**Finding the share of Sn replaced by Se at which SnS2 (P6_3mc) reaches a wanted maximum gap near the Fermi level**

At which share of Sn replaced by Se does the maximum gap near the Fermi level of SnS2 (P6_3mc) reach 0.84 eV, within 0.05 eV? We answer this with MS-PBEl calculations in VASP. Before the calculations, the structures were relaxed using HSE06+D3. Runs can be performed at 0, 5.56, 12.5 and 25 %, but not at any intermediate setting.

Starting at 5.56 %, we obtain 1.65 eV. This is too high, and one run does not show which way to go, so we try 0 %, which gives 1.79 eV.

Wrong direction. A run at 25 %, on the opposite side, gives 0.85 eV. This is within the tolerance, so the search ends here after three runs.